### Among crystals of space group Cm: which crystal has the volume per atom we need

Which of 9 crystals of space group Cm has a volume per atom of 21.017 Å³, within 0.700 Å³? We calculate the volume per atom with PBEsol in VASP 6.6.1, one candidate at a time. Each candidate comes with a known mean atomic mass, listed here:

```
candidate     mean atomic mass (u)
PbH2O2                        48.2
Mg2Zn5CdO8                    38.5
K2Li3TlI3Br3                  77.0
Si3PbC4                       42.4
In2CdSnSb4                   118.5
CdCu2PbTeS3                   83.8
NaLuC4                        41.0
B4Sb3P                        54.9
GaB2SbN2                      40.2
```

To choose, we use what earlier results show for crystals of space group Cm. Those with a higher mean atomic mass mostly have a larger volume per atom as well.

We begin with GaB2SbN2 and get 14.876 Å³.

We are below the target. So we look for a higher mean atomic mass. B4Sb3P, at 54.9 u, gives 16.179 Å³.

Using a straight line through the last two results, we aim for a mean atomic mass near 109.5 u. The best match left is In2CdSnSb4, at 118.5 u. It gives 34.507 Å³.

Draw a straight line through the last two results. It reaches the target near a mean atomic mass of 71.7 u. The closest remaining candidate is K2Li3TlI3Br3 (77.0 u), and it gives 30.020 Å³.

So far the results point to a window. The wanted crystal should have its mean atomic mass between 54.9 u and 77.0 u. That follows from the data and from the rule we searched by. But no untried candidate sits in that window, so the search closes empty. Closest so far: B4Sb3P, with 16.179 Å³.